Among 15 crystals that contain potassium, the one with a band gap of 2.9 eV, within 0.2 eV, is sought. The band gap is calculated with HSE06 in VASP for one candidate at a time.

For each candidate, the mean nearest-neighbour distance obtained in earlier calculations is shown below.

```
candidate,structure,mean nearest-neighbour distance (Å)
KMg2GaS4,I-42m,2.4200
K2TaNbO6,R3m,2.0858
KTlO,C2/m,2.4494
KNaTaNbO6,Pmmm,2.1411
KNbO3,cubic perovskite,2.1550
KTaO3,Cmmm,2.1309
KNbO3,R3m,2.0510
K2S3,Cmc2_1,2.5135
KInO2,R-3m,2.2638
KNaTa2O6,P4/mmm,2.1452
KLiCdTe2,I-4m2,3.0518
KScS2,R-3m,2.7468
KTaO3,R-3,2.0801
KCdF3,cubic perovskite,2.3975
KMgF3,cubic perovskite,2.1670
```

Candidates are selected using a trend found in earlier results for crystals that contain potassium: those with a larger mean nearest-neighbour distance mostly have a smaller band gap.

The search starts with KNbO3 (R3m), which gives 3.9 eV. The last result exceeds the target. A candidate with a larger mean nearest-neighbour distance is therefore calculated: KMgF3 (2.1670 Å), which yields 9.5 eV. Contrary to expectation, KMgF3 gives a value further from the target. This indicates that the mean nearest-neighbour distance is not all that counts, and further candidates are considered. A larger mean nearest-neighbour distance is sought in the next candidate because the last result lies above the target. This leads to KLiCdTe2, with 3.0518 Å, which gives 2.2 eV. A smaller mean nearest-neighbour distance is sought in the next candidate because the last result lies below the target. This leads to KScS2, with 2.7468 Å, which gives 2.8 eV. This is within the tolerance around the target of 2.9 eV, so this crystal is the one sought. The search is ended after four runs.